Which of these 10 crystals that contain sulfur has a minimum direct gap of 1.55 eV, within 0.05 eV? We calculate the minimum direct gap one candidate at a time, using PBEsol+D3(BJ) in SIESTA 5.4.2.

Earlier calculations give the formation energy of each candidate:

```
candidate,structure,formation energy (eV/atom)
CdZnS2,R3m,-0.7412
Ga2SeS,R3m,-0.6448
Zn3HgSe2S2,Pmm2,-0.5495
Cd3HgSe2S2,Pmm2,-0.4886
Cd2HgS3,P3m1,-0.5700
In2SeS,R3m,-0.5382
Zn3Pb3Te5S,P3m1,-0.1218
Cd2SeS,P3m1,-0.5674
Zn2SeS,P3m1,-0.6717
Al2SeS,R3m,-0.7741
```

In earlier results for crystals that contain sulfur, formation energy and minimum direct gap mostly move in opposite directions. A higher formation energy points to a smaller minimum direct gap. The next candidate is picked on that basis.

The first run is on Ga2SeS. It gives 1.17 eV.

Below target. Next candidate: CdZnS2, whose formation energy is lower at −0.7412 eV/atom. Result: 1.52 eV.

The target was 1.55 eV. This crystal meets it, so the search stops.